# Biaxial strain in the (001) plane needed for a chosen density in ZrAs (rock salt)

Which biaxial strain in the (001) plane brings the density of ZrAs (rock salt) to 6.847 g/cm³ within 0.010 g/cm³? Runs with PET-OMAD-S in UPET answer this. Calculations exist for 0, +0.5, +1 and +1.5 % and for no other settings.

We start at 0 %. The result is 6.993 g/cm³. Because stretching a crystal usually lowers its density, a result that is too high calls for a move toward +1 %. That run gives 6.873 g/cm³. The value moved toward the target but stopped short. At +1.5 %, further on, it is 6.813 g/cm³. Neighbouring settings +1 % and +1.5 % bracket the target of 6.847 g/cm³. Neither result is close enough. The nearer one is +1 %, with 6.873 g/cm³. A straight line between them meets the target at about +1.22 %.